At which biaxial strain in the (0001) plane does the density of Fe2Si (P-3m1) reach 7.09 g/cm³, within 0.01 g/cm³? We answer this with SevenNet-l3i5 calculations in SevenNet 0.13.0. Only the settings -0.5, 0, +0.5 and +1 % are available, so the search is limited to these values.

We start at 0 % and get 7.18 g/cm³. The current value is too high. From physics, stretching a crystal usually lowers its density. That points us to +0.5 %, and the run gives 7.14 g/cm³.

A linear estimate based on the last two runs gives +1.12 %. Next is +1 %, the closest available setting, with a result of 7.09 g/cm³. The value lies within the tolerance of the target, so no further runs are needed.

Here is every run from the steps above, listed in the order we made them.

```
strain (%)	density (g/cm³)
0	7.18
0.5	7.14
1	7.09
```